# A target maximum gap near the Fermi level and where to find it among point defects in crystals that contain selenium

Which of these 12 point defects in crystals that contain selenium has a maximum gap near the Fermi level of 0.371 eV, within 0.020 eV? The maximum gap near the Fermi level is calculated for one candidate at a time with PBE+D3(BJ) in VASP.

From earlier calculations, we already know the distance to the site's neighbours of every candidate. The table lists them.

| candidate | crystal structure | defect | mean distance to neighbours (Å) |
|---|---|---|---|
| WMoSeS3 | P3m1 | P-doped, cell of 24 atoms | 2.41 |
| ReSeS | P-1 | 25% Cl | 2.62 |
| WMoTeSe3 | P3m1 | Bi-doped, cell of 36 atoms | 2.88 |
| Ga4TeSe2S | P3m1 | Br-doped, cell of 32 atoms | 2.72 |
| SnSeS | P3m1 | As-doped, cell of 27 atoms | 2.73 |
| As2Se3 | C2/m | S-doped, cell of 30 atoms | 2.51 |
| Se2S7 | P1 | 12.5% As | 2.29 |
| Ga2SeS | R3m | 7.14% Cd | 2.56 |
| W3MoSe4S4 | P-6m2 | As-doped, cell of 36 atoms | 2.54 |
| HfSeS | Cm | 16.7% N | 2.05 |
| Ga2TeSe | R3m | Cl-doped, −0.5% biaxial strain in the (0001) plane, cell of 28 atoms | 2.62 |
| Mo2TeSe3 | P3m1 | As-doped, −3% biaxial strain in the (0001) plane, cell of 24 atoms | 2.53 |

In earlier results for point defects in crystals that contain selenium, the maximum gap near the Fermi level was mostly smaller where the distance to the site's neighbours was larger. This helps decide which candidate to try.

For Se2S7 with 12.5% As, the first candidate, the calculation gives 0.909 eV. That is above the target. A crystal with a larger distance to the site's neighbours should help, so Bi-doped WMoTeSe3 (2.88 Å) is next, giving 0.331 eV. The last result sits below the target. Next comes As-doped SnSeS, with its smaller distance to the site's neighbours of 2.73 Å, and it gives 0.245 eV. The rule of thumb fails for As-doped SnSeS, whose result moved away from the target. The distance to the site's neighbours is clearly not the whole story. Since the result is too low, we turn to Cl-doped Ga2TeSe, which has a smaller distance to the site's neighbours (2.62 Å). It gives 0.380 eV. Found it after four runs. The search ends.